# Finding a crystal with a given ionisation energy among films with (11-20) faces

This page records a search among 8 films with (11-20) faces for an ionisation energy of 5.523 eV, with a tolerance of 0.020 eV. Each candidate is calculated in turn with r2SCAN in VASP 6.6.1. Structures were not relaxed in these runs but taken from a prior relaxation with PBE. From previous calculations, the band gap of each candidate is as follows.

| candidate | crystal structure | film | band gap (eV) |
|---|---|---|---|
| AlGa4As5(11-20) | R3m | 8.1 Å | 1.36 |
| Si3Sn(11-20) | P3m1 | 10.1 Å, H-capped | 1.35 |
| AlIn2As3(11-20) | P3m1 | 8.5 Å | 1.41 |
| AlAs(11-20) | wurtzite | 10.1 Å | 1.91 |
| Ga2AsN(11-20) | P3m1 | 5.4 Å | 0.74 |
| In5As3P2(11-20) | R3m | 8.6 Å | 1.25 |
| B2SbP(11-20) | P3m1 | 3.5 Å | 0.99 |
| Zn4CdSe5(11-20) | R3m | 4.1 Å | 2.65 |

Among films with (11-20) faces, a larger band gap has mostly gone with a higher ionisation energy in earlier results. We use this to choose the next candidate.

The first candidate is Zn4CdSe5(11-20), and its ionisation energy comes out as 6.109 eV. This is above the target, so we move to a crystal with a smaller band gap, namely AlIn2As3(11-20) (1.41 eV), which gives 5.330 eV. The last two results, taken on a straight line, reach the target at a band gap of approximately 1.72 eV. The candidate closest to this value is AlAs(11-20) (1.91 eV), for which the result is 5.733 eV. The search has ended without a match. Going by the results so far and the rule that guided the search, the crystal we are after should have a band gap between 1.41 eV and 1.91 eV, but none of the untried candidates falls in that range. The nearest result was for AlIn2As3(11-20), at 5.330 eV.